We searched among 8 crystals of space group P-4m2 for one with a maximum zone-centre phonon frequency without LO shift of 719.8 cm⁻¹, within 20.0 cm⁻¹, calculating the maximum zone-centre phonon frequency without LO shift of one candidate at a time with PBEsol in VASP. Earlier calculations had given the bulk modulus for every candidate. These values are collected in the following table.

| candidate | bulk modulus (GPa) |
|---|---|
| CdPbP2 | 57.0 |
| GaBSb2 | 71.9 |
| AlTlSb2 | 44.0 |
| NaHfCuN2 | 75.0 |
| Si5C3 | 164.6 |
| InAgSe2 | 54.5 |
| ScAl2Ga3N6 | 183.0 |
| In4Sb3As | 45.5 |

For crystals of space group P-4m2, earlier results indicated that a higher bulk modulus mostly went with a higher maximum zone-centre phonon frequency without LO shift. We used this to choose among the candidates. Starting with CdPbP2, we found a maximum zone-centre phonon frequency without LO shift of 290.9 cm⁻¹. The last value fell short of the target, so Si5C3, with its higher bulk modulus of 164.6 GPa, was calculated next, giving 773.1 cm⁻¹. Since the last result was too high, a candidate with a lower bulk modulus was taken. For NaHfCuN2 (75.0 GPa), 517.8 cm⁻¹ was obtained. After three runs, the search was stopped. The results gathered and the guiding rule placed the bulk modulus of the wanted crystal between 75.0 GPa and 164.6 GPa, but no remaining candidate had a value there. Of the crystals computed, Si5C3 came closest, with 773.1 cm⁻¹.